Finding the strain along [111] under uniaxial stress that gives FeCo (CsCl type) the wanted volume per atom

We look for the strain along [111] under uniaxial stress that gives FeCo (CsCl type) a volume per atom of 10.998 Å³, within 0.010 Å³, using PBEsol calculations in VASP. Runs can only be set up at the following settings: -2, -1, 0, +1 and +2 %.

The search begins at +2 %, which gives 11.064 Å³. So far the result is too high, and it is known that stretching a crystal usually gives it more volume. The search therefore continues with +1 % and obtains 11.003 Å³. With this, the result is within the tolerance and we stop after two runs.